At which strain along [0001] under uniaxial stress does the volume per atom of Hg4Te3Se (R3m) reach 35.77 Å³, within 0.01 Å³? We answer this with PBE calculations in CP2K. Our calculations admit no settings other than -0.5, 0, +0.5 and +1 %.

We start the search at 0 %, which gives 35.69 Å³.
So far the value is too low. Given that stretching a crystal usually gives it more volume, the search turns to +0.5 %, where the calculation yields 35.77 Å³.
Here the result reaches the target of 35.77 Å³ within the tolerance, and the search ends.